Task: find the strain along [001] under uniaxial stress at which the volume per atom of ZrNbMn (Imma) reaches 17.228 Å³, within 0.006 Å³. Calculations use PBE in VASP. We can run at -1.6, -0.8, 0, +0.8 and +1.6 % and at no other setting.

We begin at 0 % and get 17.290 Å³.

It is known that stretching a crystal usually gives it more volume. The value is too high, so -0.8 % is the next setting. It gives 17.260 Å³.

By a straight line through the last two results, the target lies at about -1.65 %. Closest setting: -1.6 %. It gives 17.230 Å³.

The target was 17.228 Å³. This result is within the tolerance, so the search stops.